H7C11N (P2_1/c): setting volume per atom by pressure

This search looks for the pressure at which the volume per atom of H7C11N (P2_1/c) comes to 9.007 Å³, to within 0.060 Å³. MACE-MPA-0+D3(BJ) calculations, run in MACE. We can compute at 0, 1, 2 and 4 GPa, and at no setting in between.

The starting run, at 0 GPa, yields 9.395 Å³. As pressure lowers the volume per atom, a value that is too high calls for a step toward 2 GPa. That run gives 8.705 Å³.

The last two runs put the target at about 1.1 GPa on a straight line. The closest setting, 1 GPa, gives 9.012 Å³. This is within tolerance of the target, so the search ends.